Which of 8 crystals that contain selenium has a band gap of 1.52 eV, to within 0.06 eV? To answer this, the band gap is calculated for individual candidates in turn, using PBE0 in the unnamed plane-wave code.

Earlier calculations provide the mean nearest-neighbour distance for each candidate. These values are given in the following table.

```
candidate         mean nearest-neighbour distance (Å)
HgSe (wurtzite)                                2.6694
AlCuSe2 (I-42d)                                2.4124
ZnHgSe2 (Cm)                                   2.5221
ZnSe (wurtzite)                                2.4654
CuBSe2 (I-42d)                                 2.1599
Bi2SeO2 (I4/mmm)                               2.5026
GaCuSe2 (I-42d)                                2.4287
InCuSe2 (I-42d)                                2.4901
```

Earlier results for crystals that contain selenium show that those with a larger mean nearest-neighbour distance mostly have a smaller band gap. This guides the choice of the next candidate. The search begins with AlCuSe2. Its band gap is calculated as 2.95 eV. With the result too high, a candidate with a larger mean nearest-neighbour distance is selected, namely HgSe at 2.6694 Å. It yields 0.39 eV. Drawing a straight line through the two most recent results gives a mean nearest-neighbour distance of roughly 2.5560 Å. Among those left, ZnHgSe2 (2.5221 Å) is nearest and yields 1.50 eV. This crystal meets the target of 1.52 eV within the tolerance and is the one sought.